## Finding the biaxial strain in the (001) plane that gives Zn3HgTe2Se2 (Pmm2) a chosen mean nearest-neighbour distance

For Zn3HgTe2Se2 (Pmm2) we are looking for the biaxial strain in the (001) plane that gives a mean nearest-neighbour distance of 2.5419 Å, with a tolerance of 0.0007 Å. The calculations use PBEsol in GPAW 26.7.0. The list of possible settings is short: -1, -0.5, 0, +0.5 and +1 %. Nothing outside that list can be run.

Starting at 0 %, we get 2.5342 Å. Here the physics tells us where to go: stretching a crystal usually moves its atoms apart. Our value is too low, so we step to +0.5 % and get 2.5379 Å.

Putting a straight line through the last two results puts the target at roughly +1.04 %. The closest setting is +1 %, and there we get 2.5416 Å. Close enough, so no further runs are needed.